Finding the biaxial strain in the plane normal to [111] that gives MgS (rock salt) a target minimum direct gap

For MgS (rock salt), the biaxial strain in the plane normal to [111] is varied until the minimum direct gap comes to 3.34 eV within 0.03 eV. Runs use the unnamed code with PBE. The available settings are -2.5, -1.67, -1.25, -0.83, -0.42, 0, +0.42, +0.83, +1.25, +1.67 and +2.5 %. Runs at other settings are not possible.

At 0 %, the first calculation gives 3.60 eV.

This is too high, and one run does not show which way to go, so a second run is made at +0.83 %. It gives 3.43 eV.

The linear estimate from the last two runs is about +1.27 %. The next run uses the nearest available setting, +1.25 %, and gives 3.35 eV.

This meets the target 3.34 eV within the tolerance. The search ends here, after three runs.